**Target density for CoPt3Si3Ge (Pm): scan of biaxial strain in the (010) plane**

Calculations with PBE in VASP determine the biaxial strain in the (010) plane that brings the density of CoPt3Si3Ge (Pm) to 11.19 g/cm³ within 0.02 g/cm³. The available settings are limited to -2, -1, 0, +1 and +2 %.

At 0 % the value is 11.27 g/cm³. Current value: too high. Because stretching a crystal usually lowers its density, the search moves to +2 % and obtains 11.09 g/cm³. A straight line through the last two results points to about +0.9 %. The nearest setting, +1 %, gives 11.18 g/cm³. The search is complete after three runs, as this result lies within tolerance.